# Search of crystals of space group P4/mmm for a wanted net spin moment per atom

Among 11 crystals of space group P4/mmm, which one reaches a net spin moment per atom of 1.8 μB, within 0.1 μB? Candidates are calculated one by one with AM05 in VASP 6.6.1. The crystal structures had been relaxed with PBEsol before these calculations. For each candidate, the density of states near the Fermi level is available from earlier calculations:

```
candidate,DOS within 0.2 eV of the Fermi level (states/eV per atom)
Ba2NbFeO6,0.26
Mn2Co2N,1.28
FeNi,0.63
La2HfCoO6,0.18
Fe4CoPt5,0.78
Fe6AuPt,1.00
Ti4Co5Ni,1.17
La2ZrCoO6,0.18
BiVO4,0.46
Fe4CoPd5,0.80
Fe4CoNi5,0.75
```

The choice is guided by a trend seen in earlier results for crystals of space group P4/mmm: a higher density of states near the Fermi level mostly goes with a larger net spin moment per atom. The first candidate is Fe4CoNi5, and its net spin moment per atom comes out as 1.5 μB. Too low. Moving to a higher density of states near the Fermi level, the next candidate is Fe4CoPd5 at 0.80 states/eV per atom, giving 1.5 μB. To bring the value up, Fe6AuPt is next, as its density of states near the Fermi level is higher (1.00 states/eV per atom). The result is 2.0 μB. So the search ends without a match. Going by the results so far and the rule that guided the search, the crystal we want should have a density of states near the Fermi level between 0.80 states/eV per atom and 1.00 states/eV per atom, but none of the untried candidates lies in that window. The closest I got was Fe6AuPt, at 2.0 μB.